**Finding the biaxial strain in the (110) plane that gives SiO2 (I-42d) its target maximum zone-centre phonon frequency without LO shift**

At which biaxial strain in the (110) plane does the maximum zone-centre phonon frequency without LO shift of SiO2 (I-42d) come to 1220 cm⁻¹, within 2 cm⁻¹? We answer this with Tersoff runs in LAMMPS 22 Jul 2025. The setup allows runs at 0, +1.5, +3 and +4.5 % and at no other settings.

We begin with +4.5 %, which yields 1195 cm⁻¹.

At the extreme setting tried first, the value is too low, so only one direction is open. The next run takes +3 % and returns 1208 cm⁻¹.

A straight line through the last two runs reaches the target at about +1.6 %. The nearest available setting is +1.5 %, and it gives 1220 cm⁻¹.

That lies close enough to 1220 cm⁻¹, and the search ends after three runs.